# Searching crystals that contain copper for a given mean nearest-neighbour distance

A crystal is sought among 15 crystals that contain copper whose mean nearest-neighbour distance lies within 0.03 Å of 2.17 Å. The candidates are calculated in turn with PBEsol, run in the unnamed code.

The mean atomic mass of each candidate is already known and listed below.

\begin{tabular}{lr}
\hline
candidate & mean atomic mass (u) \\
\hline
CoCu (P2/m) & 61.24 \\
CuPd2Sn3 (R-3c) & 105.42 \\
CoCuAuSn (Pmmm) & 109.54 \\
CuAgSi4As6 (Cm) & 61.11 \\
AlCuS2 (R-3m) & 38.66 \\
TiCuMo (P4/nmm) & 69.12 \\
ZrCuN2 (P3m1) & 45.70 \\
CoCu2Au3Sn6 (P-3m1) & 124.10 \\
AlInCu2O4 (C2/m) & 41.61 \\
Cu2Sn (cubic Laves) & 81.93 \\
CuPt3 (I4/mmm) & 162.20 \\
KNaY4Cu2S8 (Amm2) & 50.08 \\
CuPt3 (P-6m2) & 162.20 \\
CuAu3 (Pmm2) & 163.61 \\
InCu2Ag (F-43m) & 87.45 \\
\hline
\end{tabular}

Among crystals that contain copper, earlier results show a common trend: the higher the mean atomic mass, the larger the mean nearest-neighbour distance, in most cases. This trend directs the search. We start with CuPt3 (P-6m2), which gives 2.65 Å. A candidate with a lower mean atomic mass should bring the value down. The next one is Cu2Sn, whose mean atomic mass is 81.93 u, and it gives 2.67 Å. The result for Cu2Sn does not follow the rule of thumb, since it is further from the target. The mean atomic mass is only part of the picture, and the search goes on. Since the value exceeds the target, we turn to a crystal with a lower mean atomic mass, AlCuS2 (38.66 u). Its result is 2.19 Å. Its result lies within the tolerance, so this is the crystal that was looked for.